At which share of O replaced by N does the gap between filled and empty levels of Ga2O3 (C2/m) reach 1.12 eV, within 0.09 eV? We answer this with PBEsol calculations in VASP. The settings available for the runs are 0, 5.56, 8.33 and 16.67 %, and no others.

The first run, at 8.33 %, gives 0.89 eV. That is too low. One run does not show which way to go, so a second run follows at 16.67 %. It gives 0.12 eV. A linear estimate based on the last two runs gives 5.8 %. Next is 5.56 %, the closest available setting, with a result of 1.11 eV. This is within the tolerance, so the search ends here.

The runs described above are summarized below in the order they were performed.

| share replaced (%) | gap between filled and empty levels (eV) |
|---|---|
| 8.33 | 0.89 |
| 16.67 | 0.12 |
| 5.56 | 1.11 |